We search 12 crystals of space group P-6m2 for one with a density of 3.411 g/cm³ within 0.300 g/cm³, calculating the density with optB88-vdW in CP2K for one candidate at a time.

For every candidate, the mean atomic mass is already known and appears in the following table.

```
candidate	mean atomic mass (u)
GaBAsN	42.4
Na6TeC	34.7
Sc2AlBi3	124.0
BN	12.4
GaInS2	62.2
Ta6AlSiC4	99.1
Mo2SeS3	61.2
NbWSe4	98.8
Hf3ReS8	81.5
HfVN2	64.4
B2AsN	27.6
Ti6AlSiC4	32.5
```

The choice follows a trend from earlier results for crystals of space group P-6m2: those with a higher mean atomic mass mostly show a higher density.

A first calculation for HfVN2 gives 10.493 g/cm³. To bring the value down, we select BN, whose mean atomic mass of 12.4 u is lower, and obtain 2.299 g/cm³. The straight line through the last two results meets the target at a mean atomic mass of about 19.5 u, so B2AsN, with 27.6 u, comes next. It gives 3.373 g/cm³. The result identifies this crystal as the one sought.